# Setting the mean nearest-neighbour distance of NiSi (P2_13) by adjusting the biaxial strain in the (001) plane

The task is to find the biaxial strain in the (001) plane at which NiSi (P2_13) has a mean nearest-neighbour distance of 2.3609 Å, to within 0.0004 Å. The mean nearest-neighbour distance is calculated with PBE in VASP. Calculations can only be carried out at the following settings: -1.6, -0.8, 0, +0.8 and +1.6 %.

A first run is made at 0 %, and it gives 2.3652 Å.

It is known that stretching a crystal usually moves its atoms apart. Since the value so far is too high, this points the search toward -1.6 %, and that setting gives 2.3607 Å.

No more runs are needed, since this result is within the tolerance of the target.